Finding the pressure that gives ZrO2 (P2_1/c) a chosen lattice parameter a

For ZrO2 (P2_1/c), the lattice parameter a should reach 5.21 Å, within 0.01 Å. The task is to find the pressure at which this happens. Each run is a rigid-ion Morse calculation in LAMMPS 22 Jul 2025. The set of possible settings is 0, 4, 8, 12 and 16 GPa, and no others can be run.

The first calculation is at 4 GPa. The result is 5.16 Å.

So far the result is too low. Since pressure usually shortens the lattice parameters, the next setting should be 0 GPa. The run with 0 GPa gives 5.21 Å.

This is within the tolerance. The search is complete.